Using PBE in CP2K, we determine the pressure at which CaMgC2O6 (R-3) attains a volume per atom of 10.878 Å³, to within 0.050 Å³. We compute this quantity only at 0, 3, 6 and 9 GPa.

We start at 6 GPa and obtain 10.523 Å³.

The value so far is too low. Since pressure lowers the volume per atom, the next run uses 0 GPa, which gives 11.224 Å³.

Drawing a straight line through the two latest results places the target at about 3.0 GPa. At the nearest setting, 3 GPa, we find 10.844 Å³.

This result lies within the tolerance, and the search ends.

We summarize all of these runs below, in the order in which they were made.

| pressure (GPa) | volume per atom (Å³) |
|---|---|
| 6 | 10.523 |
| 0 | 11.224 |
| 3 | 10.844 |